The mean nearest-neighbour distance of crystals that contain tellurium and the search for a target value

Among 15 crystals that contain tellurium, we search for one with a mean nearest-neighbour distance of 2.5730 Å within 0.0100 Å, calculating each candidate separately with r2SCAN+D3(BJ) in GPAW. The mean atomic mass is already known for each candidate and is listed in the table below.

| candidate | structure | mean atomic mass (u) |
|---|---|---|
| Al8Te3Se3S2 | Pm | 56.23 |
| Al2TeSe | P6_3mc | 65.13 |
| Sb8TeSe3 | P3m1 | 111.55 |
| NbPtTe2Se2 | Pm | 116.85 |
| ReMoTe4 | Cm | 132.09 |
| Ga4TeSe3 | Cm | 80.43 |
| HfSnTe3S | Pm | 118.68 |
| ZrSiTe | P4/nmm | 82.30 |
| CdSnTeSe | P-6m2 | 109.42 |
| GaTlTeSe | R3m | 120.17 |
| NbRhTe2Se2 | Pm | 101.49 |
| GaTeCl | Pnnm | 77.59 |
| MoTeS | R3m | 85.20 |
| In2TeSe | P-6m2 | 109.05 |
| Ga2TeSe | P-6m2 | 86.50 |

The next candidate was chosen using a trend from earlier results for crystals that contain tellurium: a higher mean atomic mass mostly goes with a larger mean nearest-neighbour distance.

The first candidate is HfSnTe3S, and its mean nearest-neighbour distance comes out as 2.7202 Å.

Too high, so a crystal with a lower mean atomic mass is tried: Ga2TeSe, at 86.50 u, which gives 2.4956 Å.

A linear estimate from the last two results points to a mean atomic mass of about 97.59 u. The closest remaining candidate is NbRhTe2Se2, with 101.49 u, which gives 2.5781 Å.

This crystal is therefore the one the search was looking for.